The aim is to find the isotropic strain that brings the minimum direct gap of YN (rock salt) to 0.98 eV, within 0.01 eV. This is done by a sequence of calculations with r2SCAN in the unnamed plane-wave code. The settings open to calculation are restricted to -3, -2.5, -2, -1.5, -1, -0.5 and 0 %.

The starting point is -2 %, for which 0.82 eV is found. The result lies below the target, and one run does not indicate the direction of change. A second run is therefore made at -1 %, giving 0.90 eV. A linear estimate from the last two runs places the target at about 0.00 %. The run is therefore made at 0 %, the nearest available setting, and yields 0.98 eV. This is within the tolerance, and the search ends.